At which biaxial strain in the (001) plane does the mean nearest-neighbour distance of TaNb2N3 (Pmn2_1) reach 2.235 Å, within 0.001 Å? Calculations with PBE in VASP 6.6.1 answer this question. Calculations can only be run at -1.6, -0.8, 0, +0.8 and +1.6 %.

A first run at 0 % results in 2.230 Å.

So far the value is too low. Since stretching a crystal usually moves its atoms apart, the next setting lies on the side that corrects this, and +0.8 % gives 2.235 Å. That is close enough to 2.235 Å, so the search stops after two runs.